The task is to find which of 11 crystals of three elements has a basal-plane phonon-limited resistivity at 300 K of 23.4 μΩ cm, within 1.0 μΩ cm. The basal-plane phonon-limited resistivity at 300 K is calculated for one candidate at a time with r2SCAN in the unnamed plane-wave code. The candidates and their Drude plasma energy, as obtained in earlier calculations, are as follows.

```json
[
  {"candidate": "ZrNbN (P3m1)", "Drude plasma energy (eV)": 3.1},
  {"candidate": "Zr3C2N (P-3m1)", "Drude plasma energy (eV)": 5.2},
  {"candidate": "Al3NiCu2 (P-3m1)", "Drude plasma energy (eV)": 6.7},
  {"candidate": "WSiGe (I4mm)", "Drude plasma energy (eV)": 2.6},
  {"candidate": "CoAuSn4 (P4/mmm)", "Drude plasma energy (eV)": 4.9},
  {"candidate": "Ta2AlC (R3m)", "Drude plasma energy (eV)": 5.1},
  {"candidate": "V2GeC (R3m)", "Drude plasma energy (eV)": 4.0},
  {"candidate": "ZrCo2Si2 (I4/mmm)", "Drude plasma energy (eV)": 4.4},
  {"candidate": "AlNiCu (P3m1)", "Drude plasma energy (eV)": 6.1},
  {"candidate": "SrCdSi (P-6m2)", "Drude plasma energy (eV)": 2.8},
  {"candidate": "PdPtTe4 (P-3m1)", "Drude plasma energy (eV)": 4.4}
]
```

The choice is guided by a trend seen in earlier results for crystals of three elements: where the Drude plasma energy is higher, the basal-plane phonon-limited resistivity at 300 K is mostly lower.

For AlNiCu, the first candidate, the calculation gave 8.9 μΩ cm. As the value is too low, the search moved to a lower Drude plasma energy, choosing CoAuSn4 (4.9 eV). The calculation gave 19.0 μΩ cm. The result falls short of the target. The next candidate is therefore ZrCo2Si2, whose Drude plasma energy is lower at 4.4 eV. Its result was 17.6 μΩ cm. Against expectation, ZrCo2Si2 gave a result further from the target. The Drude plasma energy does not account for everything, and the search goes on. As the value is too low, the search moved to a lower Drude plasma energy, choosing V2GeC (4.0 eV). The calculation gave 23.0 μΩ cm. This identifies the crystal in question, and no further candidates were examined.